Setting the mean nearest-neighbour distance of Zn2Cd3Hg3Se8 (Cmm2) by varying the biaxial strain in the (001) plane

Sought: the biaxial strain in the (001) plane that brings the mean nearest-neighbour distance of Zn2Cd3Hg3Se8 (Cmm2) to 2.5316 Å, within 0.0009 Å. Each run uses PBEsol in the unnamed code. The available settings are 0, +0.8, +1.6 and +2.4 %. No other setting can be run.

Starting at +1.6 %, the result is 2.5344 Å. It is known that stretching a crystal usually moves its atoms apart. Because the current value is too high, the next run used 0 % and obtained 2.5261 Å.

The last two runs, joined by a straight line, point to about +1.06 %. At +0.8 %, the nearest available setting, the result is 2.5300 Å. No setting reaches the target. The neighbouring settings +0.8 % and +1.6 % bracket 2.5316 Å, but neither result is within the tolerance. The closer one is +0.8 %, at 2.5300 Å, and a straight line between the two results would reach the target at about +1.09 %.